Picking one of the crystals that contain oxygen by its density

The question here is which of 11 crystals that contain oxygen has a density of 7.01 g/cm³, within 0.20 g/cm³. The density is calculated with PET-OMAD-S in UPET, one candidate at a time. Here are the candidates with their mean atomic masses, which are known in advance:

| candidate | structure | mean atomic mass (u) |
|---|---|---|
| ZrSO | P4/nmm | 46 |
| ZrSeO | P4/nmm | 62 |
| Sc2GaInO6 | R3 | 37 |
| KTaO3 | cubic perovskite | 54 |
| NaAuRe2O8 | I-4 | 60 |
| SiGeO4 | P6_3mc | 27 |
| Al2O3 | Cmcm | 20 |
| In2Si2O7 | C2/m | 36 |
| HfWO4 | P2_1 | 71 |
| ZrSnPb2O6 | Pmm2 | 72 |
| HfO2 | P4_2/mnm | 70 |

Earlier results for crystals that contain oxygen show that those with a higher mean atomic mass mostly have a higher density, so I used that to guide the choice.

Starting with HfO2, the result was 9.41 g/cm³. Since the result is above the target, I moved to a lower mean atomic mass and took KTaO3 (54 u), which gave 7.03 g/cm³. That matches the target of 7.01 g/cm³ within the tolerance, so this is the crystal I was looking for. It took two runs to find it.